The question is which of 10 crystals of space group R3m that contain sulfur has a minimum direct gap of 0.80 eV, within 0.08 eV. The minimum direct gap is calculated with r2SCAN+rVV10 in VASP, one candidate at a time. Atomic positions and cells were taken from a prior relaxation with PBEsol. Already known for all of them, the mean atomic mass is shown in the following table.

```
candidate  mean atomic mass (u)
Cd4HgS5                      81
Zn3CdHgS5                    67
MgZnSeS                      50
ZnHgSeS                      94
GeSnTeS                      88
Zn2SeS                       60
ZnBeS2                       35
GaCuTeS                      73
Mg4HgS5                      46
ZnHgS2                       83
```

Earlier results for crystals of space group R3m that contain sulfur show that those with a higher mean atomic mass mostly have a smaller minimum direct gap, and this guides the choice of candidates. The first candidate is Cd4HgS5, with a calculated minimum direct gap of 0.96 eV. That is too high, so a crystal with a higher mean atomic mass is chosen next: ZnHgS2, whose mean atomic mass is 83 u. It gives 0.80 eV. This meets the target of 0.80 eV within the tolerance, so this crystal is the match, after two runs.